At which thickness of a film with (0001) faces does the band gap of SiO2 (P3_121) reach 3.79 eV, within 0.01 eV? Calculations with PBEsol in Quantum ESPRESSO are used to find it. Calculations are limited to 5.5, 9.1, 12.7 and 16.4 Å.

Starting at 16.4 Å gives 3.83 eV. The value from the first run, taken at a range limit, exceeds the target. The search continues on the one open side with 12.7 Å, which gives 3.79 eV. This is within the tolerance, and the search ends after two runs.